Minimum direct gap as a selection criterion within crystals that contain sulfur

This section describes a search among 12 crystals that contain sulfur for a minimum direct gap of 3.0 eV, within a tolerance of 0.1 eV. Each candidate was calculated in turn with PBE as implemented in CP2K. All structures were taken from an earlier relaxation with LDA. For all candidates, the mean atomic mass is already known. The values are given in the following table.

| candidate | structure | mean atomic mass (u) |
|---|---|---|
| Cd5Te4S | R3m | 110 |
| NaTaSeS | P-6m2 | 79 |
| Cd8Se7S | Pm | 93 |
| Mg2CdHg2S5 | I-4m2 | 72 |
| HgPbTeS | R3m | 142 |
| PdPtSe2S2 | P2_1/c | 87 |
| BaS | rock salt | 85 |
| BaSnS2 | P2_1/c | 80 |
| Sr2ZrSnS2O4 | I4/m | 51 |
| Ga2CdS4 | I-4 | 54 |
| Na2SnBiAsS6 | P3 | 58 |
| K2PtS2 | Immm | 67 |

In earlier results for crystals that contain sulfur, the mean atomic mass and the minimum direct gap mostly move in opposite directions, so that a higher mean atomic mass goes with a smaller minimum direct gap. We use this to pick candidates. We started with Na2SnBiAsS6, which gives 1.5 eV. Since the result is too low, we moved to a lower mean atomic mass and calculated Sr2ZrSnS2O4 (51 u), obtaining 3.0 eV. This crystal therefore meets the requirement, and no further candidates need to be calculated.